### Finding a target substitution energy among bromine-doped crystals

Using PBE+D3(BJ) in GPAW 26.7.0, the substitution energy was calculated for one candidate at a time, to find which of 9 bromine-doped crystals reaches 0.562 eV, within 0.040 eV. Previous calculations already provide the distance to the site's neighbours for all candidates. They are collected in the table.

| candidate | crystal structure | defect | mean distance to neighbours (Å) |
|---|---|---|---|
| ZrHfSeS3 | P3m1 | Br-doped, cell of 24 atoms | 2.778 |
| ZrS2 | CdI2 type | Br-doped, cell of 27 atoms | 2.798 |
| TaMoS4 | P-6m2 | Br-doped, cell of 24 atoms | 2.598 |
| Pt3Te4 | R-3m | Br-doped, cell of 28 atoms | 2.737 |
| Ga2SeS | P-6m2 | Br-doped, cell of 32 atoms | 2.683 |
| HfTeSe | P3m1 | Br-doped, cell of 27 atoms | 2.800 |
| WMoSe3S | P3m1 | Br-doped, cell of 24 atoms | 2.608 |
| Ga2In2SeS3 | P3m1 | Br-doped, cell of 32 atoms | 2.784 |
| HfS2 | CdI2 type | Br-doped, −3% biaxial strain in the (0001) plane, cell of 27 atoms | 2.745 |

Among bromine-doped crystals, a larger distance to the site's neighbours has mostly gone with a lower substitution energy in earlier results, and the search uses this.

Starting with Br-doped HfS2, the calculated substitution energy is 0.154 eV. Since the value is too low, the next candidate should have a smaller distance to the site's neighbours. That is Br-doped Ga2SeS, at 2.683 Å, and it yields 0.807 eV. That is too high, so a crystal with a larger distance to the site's neighbours comes next: Br-doped Pt3Te4, with a distance to the site's neighbours of 2.737 Å. It gives 0.385 eV. The search ends without a crystal to report. Its rule and the results so far say the distance to the site's neighbours should lie between 2.683 Å and 2.737 Å, yet every candidate left untried falls outside that range. The nearest result was 0.385 eV, for Br-doped Pt3Te4. The target had been 0.562 eV, and three runs were made in total.